### Picking one of the crystals of two elements by its band gap

The aim is to find, among 10 crystals of two elements, one with a band gap of 3.65 eV, to within 0.10 eV. Candidates are calculated one after another with r2SCAN+D3(BJ)-ATM, using the unnamed code.

From previous calculations, the formation energies of the candidates are:

```
candidate	structure	formation energy (eV/atom)
Ga2O3	R3m	-2.0320
GaS	R-3m	-0.8269
ThSb	CsCl type	-0.9391
WSe2	Pmn2_1	-0.5281
VGe2	P6_222	-0.1604
Ta2S5	C2/c	-1.0032
Th2Al	I4/mcm	-0.2584
Ta2Se5	C2/c	-0.6600
Ta2O5	C2/c	-3.1019
TaC	rock salt	-0.7495
```

In previous results for crystals of two elements, the band gap is mostly smaller when the formation energy is higher. That trend guides which candidate to try.

For WSe2, the first candidate, the result is 0.00 eV. Since the value lies below the target, we take Ga2O3, whose formation energy is lower at -2.0320 eV/atom. Its result is 2.75 eV. The result is too low. We move to a crystal with a lower formation energy, Ta2O5 (-3.1019 eV/atom), which gives 3.69 eV. This crystal is the one that was looked for, so the search stops here.